Here we search for the biaxial strain in the (001) plane that gives Al8CoNi7 (Pmmm) a strain normal to the plane of 1.44 %, within 0.10 %, using PBE in VASP 6.6.1. Only the settings -1, -0.5, +0.5 and +1 % are available for runs.

Start with +0.5 %: the result is -0.62 %.

Because a crystal that is stretched in a plane usually gets thinner across it, a value that is too low points to -1 %. That run gives 1.44 %.

That is close enough to 1.44 %, so we stop.